# Finding the biaxial strain in the (010) plane that gives AlIn3AsP3 (Cm) a target density

Using r2SCAN in the unnamed plane-wave code, we looked for the biaxial strain in the (010) plane at which the density of AlIn3AsP3 (Cm) equals 4.42 g/cm³ to within 0.01 g/cm³. The settings open to us are -1.2, 0, +1.2 and +2.4 %, and no runs are possible in between.

The search begins at 0 %, where the value is 4.49 g/cm³.

Our current value is too high. Physics points the way here: stretching a crystal usually lowers its density. Following that, we moved to +1.2 % and obtained 4.42 g/cm³. With that, the result sits within the tolerance of the target, and the search closes after two runs.